## Search over shear strain between [010] and [001] for the target minimum direct gap of MgZnSi2N4 (Pc)

The question is which shear strain between [010] and [001] gives MgZnSi2N4 (Pc) a minimum direct gap of 3.85 eV, within 0.01 eV. It was answered by calculations with PBE in VASP 6.6.1. Calculations are available only at the following settings: 0, +1.8, +3.6 and +5.4 %.

The search begins at 0 %, which gives 3.87 eV. The first run sat at one end of the available settings and its value came out too high. That leaves only the settings on one side, so the next run uses +3.6 %, which gives 3.81 eV. From the last two runs, a linear estimate places the target at about +1.2 %. At +1.8 %, the closest available setting, the result is 3.85 eV. This is within the tolerance of the target, so the search stops here after three runs.